**Searching among crystals of space group Pm for a crystal with a chosen density**

Target for this search: a density of 5.1 g/cm³, within 0.3 g/cm³, among 11 crystals of space group Pm. Candidates are calculated in turn with PBEsol in SIESTA 5.4.2. Known values of mean atomic mass for the candidates are collected below.

| candidate | mean atomic mass (u) |
|---|---|
| LiAg5Ge2 | 86.44 |
| LiAg5Sn2 | 97.96 |
| Hf3Nb2Mo3N8 | 70.07 |
| NiPd2RuSi4 | 60.62 |
| Si5GeP8 | 32.92 |
| TiNi3Si3Ge | 47.60 |
| MgZn2CdSe4 | 72.92 |
| Mg5Zn5AgAu | 62.77 |
| LiAg5Pb2 | 120.09 |
| Si5C3 | 22.06 |
| SiGe5N8 | 35.95 |

For crystals of space group Pm, earlier results indicate that density is mostly higher where mean atomic mass is higher. The search uses this to pick candidates.

For the first candidate, Mg5Zn5AgAu, the density comes out at 6.0 g/cm³.

Since the result is above the target, NiPd2RuSi4 is chosen next for its lower mean atomic mass of 60.62 u. Its result is 7.4 g/cm³.

The result for NiPd2RuSi4 moved away from the target, against the rule of thumb, so mean atomic mass is not all that counts. The search goes on. Since the result is too high, SiGe5N8 is chosen next for its lower mean atomic mass of 35.95 u, and it gives 4.9 g/cm³.

Here the result is within the tolerance around the target 5.1 g/cm³, so this is the crystal sought.